# Tuning the maximum zone-centre phonon frequency without LO shift of GaN (zinc blende) by shear strain between [110] and [001]

Target: maximum zone-centre phonon frequency without LO shift of 546.5 cm⁻¹ for GaN (zinc blende), within 0.7 cm⁻¹. Setting to vary: shear strain between [110] and [001]. Calculations with r2SCAN in the unnamed code. Settings are limited to 0, +1.5, +3 and +4.5 %. Other values cannot be run.

First run at +1.5 %: 551.2 cm⁻¹. Too high. One run does not show which way to go. Second run at +4.5 %: 560.3 cm⁻¹. A line through the last two points hits the target near 0.0 %. Closest option is 0 %. Got 546.1 cm⁻¹. That is within the tolerance. We stop here.

Run list, oldest first:

```
strain (%)  max. phonon at Γ, no LO shift (cm⁻¹)
1.5                                        551.2
4.5                                        560.3
0                                          546.1
```